**Selecting from crystals of the WC type by maximum zone-centre phonon frequency without LO shift**

The question is which of 10 crystals of the WC type has a maximum zone-centre phonon frequency without LO shift of 239.7 cm⁻¹ to within 10.0 cm⁻¹. The maximum zone-centre phonon frequency without LO shift is obtained candidate by candidate from PET-OMat-S calculations in UPET 0.3.1.

Earlier calculations provide the volume per atom for each of the candidates, which we collect in the table below.

```
candidate  volume per atom (Å³)
TaC                      11.613
VN                        8.612
ZrSe                     20.224
NbN                      11.109
NiPd                     13.309
NbC                      11.755
TaN                      10.960
WC                       10.574
AlNi                     12.502
NbP                      16.210
```

Within crystals of the WC type, those with a larger volume per atom have in earlier results mostly shown a lower maximum zone-centre phonon frequency without LO shift, so the volume per atom serves as a guide when choosing among the candidates.

The search starts with VN, for which the result is 602.9 cm⁻¹. That is too high, so the next candidate should have a larger volume per atom: ZrSe, with 20.224 Å³, which gives 231.1 cm⁻¹. This is the crystal we were looking for, so the search ends here after two runs.